We searched 8 crystals of the Cu3Au type that contain nickel for one with a formation energy of −0.1116 eV/atom, within 0.0080 eV/atom. Each candidate was calculated in turn with PBE in CP2K 2026.2.

The table below lists the volume per atom of each candidate from earlier calculations.

```
candidate  volume per atom (Å³)
Ni3Pt                    12.332
NiMo3                    14.598
Ni3Ir                    11.878
NiIr3                    13.761
FeNi3                    11.279
Ni3Sn                    13.281
NiAg3                    16.243
Ni3Pd                    12.254
```

Earlier results for crystals of the Cu3Au type that contain nickel show that those with a larger volume per atom mostly have a higher formation energy. We used this to guide the choice.

The first candidate is Ni3Pt. Its formation energy is −0.0780 eV/atom. The result exceeds the target. Ni3Ir, with its smaller volume per atom of 11.878 Å³, gives 0.0467 eV/atom. For Ni3Ir, the value went the wrong way. The volume per atom alone does not decide the result. To lower the result, we chose FeNi3, whose volume per atom is smaller (11.279 Å³). This gives −0.1086 eV/atom. Its value matches −0.1116 eV/atom within the tolerance, so this crystal is the one we looked for.